A screen of crystals of space group I4/mmm by maximum zone-centre phonon frequency without LO shift

Which of 13 crystals of space group I4/mmm has a maximum zone-centre phonon frequency without LO shift of 163.08 cm⁻¹, within 4.00 cm⁻¹? The maximum zone-centre phonon frequency without LO shift is calculated with EAM in LAMMPS 22 Jul 2025, one candidate at a time. For each candidate, the volume per atom is already known from previous calculations:

| candidate | volume per atom (Å³) |
|---|---|
| AgPd3 | 15.162 |
| Fe4Pt | 11.665 |
| Fe4Ni3Pt | 11.436 |
| CuPd3 | 14.108 |
| Fe3Pd2 | 12.748 |
| Ta2Mo5 | 16.188 |
| Ni5Au3 | 13.316 |
| Co2NiPt | 11.742 |
| Ni2Au | 13.023 |
| TaPd8 | 15.149 |
| Al6CuPt2 | 16.945 |
| Ta8Co | 17.288 |
| FeNi2Pd | 12.221 |

Within crystals of space group I4/mmm, the maximum zone-centre phonon frequency without LO shift has mostly been lower where the volume per atom is larger, according to earlier results. This rule, limited to crystals of space group I4/mmm, steers the choice of candidates. The first calculation, for AgPd3, gives a maximum zone-centre phonon frequency without LO shift of 205.99 cm⁻¹. The value is too high. A larger volume per atom should help, so Ta8Co (17.288 Å³) is next. Its result is 165.29 cm⁻¹. This crystal meets the target of 163.08 cm⁻¹, and the search stops after two runs.